The aim is to identify one of 15 films with (11-20) faces with a surface energy of 1.57 J/m², accurate to 0.06 J/m², and PBEsol calculations in the unnamed code are carried out candidate by candidate.

Earlier calculations provide the mean nearest-neighbour distance for every candidate, as summarised below.

| candidate | crystal structure | film | mean nearest-neighbour distance (Å) |
|---|---|---|---|
| FeCo5(11-20) | P-6m2 | 7.4 Å | 2.3651 |
| AlInAsP(11-20) | R3m | 8.1 Å | 2.4283 |
| SrBi2O6(11-20) | P-31m | 8.4 Å | 2.1072 |
| KYF4(11-20) | R-3m | 8.1 Å | 2.2367 |
| LiTiO2(11-20) | R-3m | 8.6 Å | 1.9576 |
| Hg2SeS(11-20) | P3m1 | 6.4 Å | 2.5243 |
| LiGdSe2(11-20) | R-3m | 8.1 Å | 2.6198 |
| Mg2Zn3TeSe4(11-20) | R3m | 4.1 Å | 2.4340 |
| InAuSn(11-20) | R-3m | 7.0 Å | 2.8057 |
| Al2O3(11-20) | R-3 | 4.8 Å | 1.7530 |
| CoSe(11-20) | NiAs type | 5.3 Å | 2.2839 |
| LaYAl6(11-20) | P-6m2 | 12.9 Å | 2.8247 |
| WMoN2(11-20) | P3m1 | 8.7 Å | 1.9786 |
| InAgO2(11-20) | R-3m | 4.9 Å | 2.0400 |
| AlGa3InP5(11-20) | R3m | 5.9 Å | 2.3565 |

Earlier results for films with (11-20) faces point to a common trend: where the mean nearest-neighbour distance is larger, the surface energy is mostly lower. This relation guided the choice of candidates.

The first candidate is AlInAsP(11-20), whose surface energy comes out as 0.64 J/m². Since the target is undershot, the next candidate is WMoN2(11-20), whose mean nearest-neighbour distance is smaller at 1.9786 Å, and it returns 1.53 J/m². This value matches the target of 1.57 J/m² within the tolerance, so this crystal is the one sought.